Among 17 films that contain arsenic, one is sought whose electron affinity equals 4.705 eV within 0.040 eV. Each candidate is calculated in turn with PBEsol in GPAW. Structural relaxation was done separately, with PBE, before the properties were calculated. For each candidate, the band gap has already been calculated. These values are given in the table that follows.

| candidate | crystal structure | film | band gap (eV) |
|---|---|---|---|
| Al6Ga4As5P5(100) | – | 8 Å, P at the surface | 1.200 |
| AlInSbAs(11-20) | R3m | 4.4 Å | 1.442 |
| Al2AsP(11-20) | P3m1 | 6.0 Å | 1.058 |
| Ga3SbAsP(100) | Imm2 | 8.2 Å | 0.669 |
| In3SbAsP(100) | Imm2 | 4.4 Å | 1.006 |
| Al2GaAsP2(010) | Imm2 | 17.8 Å | 0.927 |
| Al2SbAs(11-20) | R3m | 10.6 Å | 0.531 |
| Ga2SbAsP2(100) | Imm2 | 5.9 Å | 0.337 |
| Ga4SbAsP2(11-20) | – | 8 Å, As at the surface | 1.263 |
| AlGaAsN(11-20) | R3m | 7.2 Å | 0.390 |
| Al3SbAs2(11-20) | P3m1 | 8.3 Å | 0.893 |
| InAs(110) | zinc blende | 13.1 Å | 0.455 |
| AlGa3AsP3(010) | Cm | 9.8 Å | 0.955 |
| Al2GaAs3(100) | – | 10 Å, As at the surface | 0.776 |
| Al2Ga2AsN3(010) | Cm | 6.8 Å | 1.338 |
| GaInAs2(11-20) | R3m | 4.2 Å | 1.508 |
| AlIn2As3(010) | Cc | 12.8 Å | 0.864 |

Earlier results for films that contain arsenic indicate that the band gap and the electron affinity mostly move in opposite directions. Candidates with a larger band gap are therefore expected to have a smaller electron affinity.

1. Starting with AlIn2As3(010), the search obtains an electron affinity of 4.090 eV.
2. The result lies below the target, so the search turns to Ga2SbAsP2(100), whose band gap of 0.337 eV is smaller. Its calculated value is 4.720 eV.

For Ga2SbAsP2(100), the result of 4.720 eV agrees with 4.705 eV within the tolerance, completing the search after two runs.